The question is which pressure brings the lattice parameter a of GaCdCuO3 (P3m1) to 3.0227 Å, within 0.0030 Å. It is answered by AM05+U calculations carried out with VASP 6.6.1. Runs are available at 0, 4, 8 and 12 GPa and at no intermediate or further settings.

Starting at 4 GPa, the calculated value is 3.0434 Å.

It is known that pressure usually shortens the lattice parameters. With the current value too high, this points to 12 GPa as the next setting. The run gave 3.0022 Å.

Drawing a straight line through the last two points puts the target near 8.0 GPa. The run at 8 GPa, the nearest available setting, gives 3.0215 Å.

With 3.0215 Å at 8 GPa, the target is met after three runs.